Target: an ionisation energy of 6.4 eV ± 0.1 eV. Candidates: 8 sheets that contain scandium. Method: PBE, GPAW, one candidate per run.

The table below lists the mean nearest-neighbour distance of each candidate, taken from earlier calculations.

| candidate | mean nearest-neighbour distance (Å) |
|---|---|
| Sc2Ge2S5 | 2.6057 |
| ScBiTeSe2 | 2.8168 |
| Sc2GeTe4 | 2.8582 |
| Sc2Te3 | 2.8844 |
| Sc2TeSe2 | 2.7489 |
| ScBiSb2Te4Se2 | 2.8439 |
| Sc2Se2S | 2.6336 |
| ScCl3 | 2.5027 |

Among sheets that contain scandium, earlier calculations indicate that a larger mean nearest-neighbour distance usually goes with a lower ionisation energy, and the search is guided accordingly. The calculation of ScBiTeSe2, as first candidate, yields 5.9 eV. Since the value lies below the target, Sc2TeSe2 is chosen for its smaller mean nearest-neighbour distance of 2.7489 Å. Its result is 5.6 eV. For Sc2TeSe2 the value moved in the wrong direction. The mean nearest-neighbour distance is thus not the only factor, and further candidates are calculated. Since the value lies below the target, Sc2Se2S is chosen for its smaller mean nearest-neighbour distance of 2.6336 Å. Its result is 6.4 eV. The result matches the target of 6.4 eV, so this crystal is the one looked for, found after three runs.